## Screening crystals that contain mercury for a target band gap

This search targets a band gap of 1.059 eV, within 0.040 eV, among 11 crystals that contain mercury. Each candidate is calculated separately with HSE03 in the unnamed plane-wave code. The crystal structures were relaxed beforehand with PBEsol.

Known values of mean atomic mass for the candidates are as follows.

<table>
<tr><th>candidate</th><th>structure</th><th>mean atomic mass (u)</th></tr>
<tr><td>HgS</td><td>rock salt</td><td>116.33</td></tr>
<tr><td>ZnCdHg4Te6</td><td>Cm</td><td>145.48</td></tr>
<tr><td>Hg3BN3</td><td>P4/mmm</td><td>93.51</td></tr>
<tr><td>Hg4TeSe2S</td><td>P3m1</td><td>140.00</td></tr>
<tr><td>MgZnHgO3</td><td>P3m1</td><td>56.38</td></tr>
<tr><td>ZnCdHg4S6</td><td>Cm</td><td>97.71</td></tr>
<tr><td>Hg6As3P</td><td>R-3m</td><td>145.93</td></tr>
<tr><td>Mg3Zn2HgO6</td><td>P3m1</td><td>41.69</td></tr>
<tr><td>ZnCdHg4Se6</td><td>Cm</td><td>121.16</td></tr>
<tr><td>HgSO4</td><td>Pmn2_1</td><td>49.44</td></tr>
<tr><td>MgHg7O8</td><td>P3m1</td><td>97.28</td></tr>
</table>

Among crystals that contain mercury, previous calculations indicate that those with a higher mean atomic mass tend to have a smaller band gap. The search uses this trend. First, Hg3BN3 is calculated, yielding 0.000 eV. This is too low, so a crystal with a lower mean atomic mass follows: Mg3Zn2HgO6, with 41.69 u. It gives 1.061 eV. The search concludes with this crystal, which matches the target.